The question is which biaxial strain in the (001) plane gives CdF2 (fluorite) a minimum direct gap of 5.64 eV, to within 0.01 eV. I answered it with HSE06@PBE calculations in GPAW. The structures were relaxed with PBEsol beforehand. Runs are only available at -3.6, -2.4, -1.2 and 0 %.

Starting at -1.2 %: 5.61 eV. That falls short, and the direction isn't clear from one run. At 0 % I get 5.64 eV. That is within the tolerance, so the search stops here.